Choice of the strain along [100] under uniaxial stress for a prescribed mean nearest-neighbour distance of LaPd2Ge2 (I4/mmm)

Calculations with r2SCAN (GPAW) are used to find the strain along [100] under uniaxial stress that brings the mean nearest-neighbour distance of LaPd2Ge2 (I4/mmm) to 2.6829 Å, within 0.0010 Å. Calculations are available only at the following settings: 0, +1, +2 and +3 %.

An initial run at 0 % gives 2.6901 Å. With the first result, obtained at the end of the range, exceeding the target, the remaining candidates all lie on one side. +2 % follows and yields 2.6806 Å. The target lies between the results at 0 % and +2 %. So the next run is at +1 %, between them. It gives 2.6855 Å. The target of 2.6829 Å falls between the results of the adjacent settings +1 % and +2 %, and neither result lies within the tolerance, so no setting qualifies. The best available is +2 %, giving 2.6806 Å. Interpolating linearly gives an estimate of about +1.5 %.